## Searching crystals of space group R32 that contain gallium for a given mean nearest-neighbour distance

Among 13 crystals of space group R32 that contain gallium, we look for one with a mean nearest-neighbour distance within 0.030 Å of 2.519 Å. Calculations with PET-OMat-S in UPET are run for one candidate at a time.

Each candidate's mean atomic mass is already available, as the table shows.

| candidate | mean atomic mass (u) |
|---|---|
| Cr3Ga2Mo3 | 72.91 |
| CrGaO3 | 33.94 |
| VGaO3 | 33.73 |
| AlGaO3 | 28.94 |
| GaInO3 | 46.51 |
| LaYGa2O6 | 46.33 |
| GaAu5 | 175.76 |
| Zn5Ga | 66.10 |
| BaGa2SnO6 | 49.15 |
| Ga7Te10 | 103.77 |
| V2Ga3As3 | 66.98 |
| GaIn3O6 | 51.02 |
| Hf3Ga2W3 | 153.30 |

In crystals of space group R32 that contain gallium, as earlier results show, the mean nearest-neighbour distance is mostly larger where the mean atomic mass is higher. This points to which candidate to take.

First, AlGaO3 is calculated. The result is 1.904 Å. Too low. A higher mean atomic mass should help, so the next candidate is Ga7Te10, with a mean atomic mass of 103.77 u. It gives 2.635 Å. The result is above the target. We therefore turn to a crystal with a lower mean atomic mass, namely Cr3Ga2Mo3 (72.91 u), and obtain 2.454 Å. The search therefore ends without a match. Taken together, the results so far and the rule that guided the search place the mean atomic mass of the wanted crystal between 72.91 u and 103.77 u, yet none of the untried candidates falls in that range. The nearest value came from Cr3Ga2Mo3, at 2.454 Å. This conclusion rests on three runs.